We want to find the thickness of a film with (010) faces at which WMoSi4 (Cmmm) has a density of states near the Fermi level of 0.480 states/eV per atom, give or take 0.030 states/eV per atom. To find it, we run PBE in VASP 6.6.1. The set of possible runs is limited to 3.9, 7.9, 11.8 and 15.7 Å.

We start at 15.7 Å and get 0.321 states/eV per atom. So the opening run was at the edge of the range, and it gave too low a value. There is no room to go further out, which means every remaining candidate is on one side. We take 7.9 Å next and get 0.487 states/eV per atom. Since this is within the tolerance of the target value, there is no need for another run.